The question is which of 14 crystals of two elements has a density of 7.2 g/cm³, within 0.5 g/cm³. We calculate the density one candidate at a time, with WC in GPAW. The table below lists the known mean atomic mass of each candidate.

```json
[
  {"candidate": "WS3", "structure": "ReO3 type", "mean atomic mass (u)": 70.0},
  {"candidate": "AlW3", "structure": "Pm-3n", "mean atomic mass (u)": 144.6},
  {"candidate": "Si3As4", "structure": "P-43m", "mean atomic mass (u)": 54.8},
  {"candidate": "In2Au", "structure": "antifluorite", "mean atomic mass (u)": 142.2},
  {"candidate": "AlN", "structure": "rock salt", "mean atomic mass (u)": 20.5},
  {"candidate": "Be2C", "structure": "antifluorite", "mean atomic mass (u)": 10.0},
  {"candidate": "FePd", "structure": "CsCl type", "mean atomic mass (u)": 81.1},
  {"candidate": "YS", "structure": "rock salt", "mean atomic mass (u)": 60.5},
  {"candidate": "AgPt", "structure": "WC type", "mean atomic mass (u)": 151.5},
  {"candidate": "SrCl2", "structure": "Pnnm", "mean atomic mass (u)": 52.8},
  {"candidate": "TiNb", "structure": "CsCl type", "mean atomic mass (u)": 70.4},
  {"candidate": "PtBi", "structure": "NiAs type", "mean atomic mass (u)": 202.0},
  {"candidate": "Si5Sn", "structure": "P-3m1", "mean atomic mass (u)": 43.2},
  {"candidate": "ZnCu", "structure": "CsCl type", "mean atomic mass (u)": 64.5}
]
```

Earlier results for crystals of two elements show that those with a higher mean atomic mass mostly have a higher density, and this guides the choice. We start with YS, which gives 4.9 g/cm³. We are below the target, so we move to a higher mean atomic mass and take FePd (81.1 u). The result is 9.9 g/cm³. If we draw a straight line through the last two results, the target falls at a mean atomic mass of roughly 70.0 u. The closest candidate left is WS3, at 70.0 u, which yields 4.6 g/cm³. The value falls short, so we go to TiNb, whose mean atomic mass of 70.4 u is higher. We obtain 7.0 g/cm³. With this crystal the target of 7.2 g/cm³ is met, and the search ends after four runs.